This section seeks the pressure that brings the volume per atom of FePd (CsCl type) to 13.923 Å³ within 0.020 Å³, using a series of r2SCAN calculations in VASP 6.6.1. The set of settings at which calculations were possible is limited to 0, 1.5, 3 and 4.5 GPa.

At 0 GPa, the initial run yields 14.041 Å³. Given that the present result is too high, and given that pressure lowers the volume per atom, the appropriate next setting is 3 GPa. It gives 13.797 Å³. The last two results, joined by a straight line, indicate a setting of about 1.5 GPa. The next run uses the closest available value, 1.5 GPa, and gives 13.917 Å³. The target is thus reached within the tolerance, and the search ends here.